# Finding a target ionisation energy among films with (010) faces

Among 12 films with (010) faces, we look for one whose ionisation energy equals 5.7 eV within 0.1 eV. SIESTA 5.4.2 calculates the ionisation energy at the PBEsol level for one candidate at a time. We relax all structures with PBE before these calculations.

The table below lists the band gap of each candidate from earlier calculations.

```
candidate        crystal structure             film  band gap (eV)
SiGeSn(010)                     Cm  6.3 Å, H-capped           1.44
Al3InSb2P2(010)                 Cm            4.2 Å           1.75
ZrHfO4(010)                     Pc            5.1 Å           3.30
Sr2ZnWO6(010)               P2_1/c           11.4 Å           2.03
AlIn4SbP4(010)                  Cm            4.2 Å           1.77
HfSnO4(010)                   Cmmm            6.9 Å           2.43
GeSnO4(010)                 P2_1/c            4.7 Å           1.84
HfTiS4(010)                     Pc           17.9 Å           0.44
TaNbO5(010)                     Cm            7.7 Å           2.31
YSc2AlN4(010)                 C2/m            4.8 Å           0.44
Al2GaIn2P5(010)                 Cm            4.0 Å           2.01
Sc2GaN3(010)                  Immm            4.5 Å           1.28
```

Earlier results show a trend within films with (010) faces. A larger band gap mostly comes with a higher ionisation energy, which points to the next candidate.

The first calculation, for AlIn4SbP4(010), returns an ionisation energy of 5.3 eV. The value undershoots, so we select Al2GaIn2P5(010), whose band gap of 2.01 eV is larger. This gives 5.6 eV. This crystal meets the target of 5.7 eV, so the search ends after two runs.